Calculations with PBEsol in VASP 6.6.1 are made one candidate at a time to find which of 15 crystals of space group I-4 that contain selenium has a minimum direct gap of 0.92 eV, within 0.08 eV.

Each candidate is listed below with its mean atomic mass, which is already known.

```
candidate    mean atomic mass (u)
NaLaW2Se8                   96.78
ZnAl2Se4                    62.18
AlGaCdSe4                   75.00
BeCd4Se5                    85.35
Zn4BeSe5                    66.54
Al2CuAuSe4                  78.80
MgAg2SiSe4                  73.00
In2HgSe4                   106.59
Hg2GeSe4                   112.81
ZrHf2TiSe8                  93.99
ZnIn2Se4                    87.27
VAlSe4                      65.63
ZnCuAgSiSe4                 72.60
MgAlGaSe4                   62.41
AlInCu2Se4                  73.10
```

The choice of candidates follows a trend seen in earlier results for crystals of space group I-4 that contain selenium, where a higher mean atomic mass mostly goes with a smaller minimum direct gap. The calculation for ZnAl2Se4, chosen first, gives a minimum direct gap of 2.19 eV. Too high. Moving to a higher mean atomic mass, the next candidate is ZrHf2TiSe8 (93.99 u), with a result of 0.22 eV. Linear estimation from the last two results places the target near a mean atomic mass of 82.69 u. The closest remaining candidate is BeCd4Se5, at 85.35 u, which gives 0.95 eV. The result agrees with the target of 0.92 eV within the tolerance. The search ends with this crystal.